**Screening crystals that contain aluminium for maximum zone-centre phonon frequency without LO shift**

The search looks among 9 crystals that contain aluminium for one with a maximum zone-centre phonon frequency without LO shift of 423.33 cm⁻¹, within 3.00 cm⁻¹. Candidates are calculated one by one with r2SCAN in VASP 6.6.1.

Earlier calculations give the mean nearest-neighbour distance for every candidate, as listed below.

| candidate | structure | mean nearest-neighbour distance (Å) |
|---|---|---|
| Sc5AlN6 | P4/mmm | 2.16 |
| Al3GaSb2As2 | Pm | 2.53 |
| MgZrAlIr | F-43m | 2.78 |
| AlSb | P4_2/mnm | 2.66 |
| Al3Co | Cu3Au type | 2.66 |
| AlInAsP | P3m1 | 2.44 |
| BaAlGe | P-6m2 | 2.88 |
| MgAlIr2 | Heusler | 2.62 |
| AlInP2 | R3m | 2.41 |

Earlier data on crystals that contain aluminium show that the maximum zone-centre phonon frequency without LO shift is mostly lower where the mean nearest-neighbour distance is larger. This holds for crystals that contain aluminium and directs the search.

A first calculation for Al3GaSb2As2 yields 352.88 cm⁻¹.

Too low, so the search moves to a smaller mean nearest-neighbour distance. AlInAsP, with 2.44 Å, gives 413.28 cm⁻¹.

A straight line through the last two results puts the target at a mean nearest-neighbour distance of about 2.43 Å. AlInP2 comes nearest among those left, at 2.41 Å, and gives 423.78 cm⁻¹.

This crystal satisfies the target, and no further candidates are needed.